Among 9 crystals of four elements, the one with a bulk modulus of 42.21 GPa, within 4.00 GPa, is sought. The bulk modulus is calculated for one candidate at a time, with CHGNet 0.3.0+D3(BJ) in the chgnet package.

For each candidate, volume per atom has already been calculated. The results are given in the table.

\begin{tabular}{lrr}
\hline
candidate & structure & volume per atom (Å³) \\
\hline
CsKMnF4 & I4mm & 18.45 \\
Li2TaAsO6 & R3 & 10.28 \\
RbKMnF4 & I4mm & 17.44 \\
ZrHfMo2O8 & P2/m & 10.72 \\
ZnCdSeS & P3m1 & 23.89 \\
MgZnSeS & P3m1 & 22.56 \\
ZrHfW2O10 & P1 & 12.60 \\
LiV4BiO12 & P-1 & 11.86 \\
Lu2NbVO8 & C2 & 11.67 \\
\hline
\end{tabular}

Earlier results are available for crystals of four elements. They show that those with a larger volume per atom mostly have a lower bulk modulus, and the candidates are chosen accordingly.

1. A first calculation is made for Lu2NbVO8. It gives 150.17 GPa.
2. Too high a value is found. Next comes CsKMnF4, whose volume per atom is larger, at 18.45 Å³. The result is 37.49 GPa.
3. By a linear estimate, a volume per atom of about 18.17 Å³ is needed. The closest remaining candidate is RbKMnF4 (17.44 Å³). The result is 43.31 GPa.

A value of 43.31 GPa is found for RbKMnF4. This meets 42.21 GPa. All together, three runs were needed.